Volume per atom of SiC (P6_3mc) as a function of biaxial strain in the (11-20) plane

Goal: find the biaxial strain in the (11-20) plane at which SiC (P6_3mc) has a volume per atom of 10.22 Å³, within 0.04 Å³. We use EDIP calculations in LAMMPS. The data set covers -2.4, -1.2, 0, +1.2 and +2.4 % and no other settings.

We start at 0 %. This gives 10.38 Å³. The last value was too high. It is known that stretching a crystal usually gives it more volume. The next run therefore uses −2.4 %, and the result is 10.03 Å³. The last two runs give a linear estimate of about −1.1 %. The next run is at −1.2 %, the nearest available setting. It gives 10.20 Å³. The target is met at −1.2 %, with 10.20 Å³, after three runs.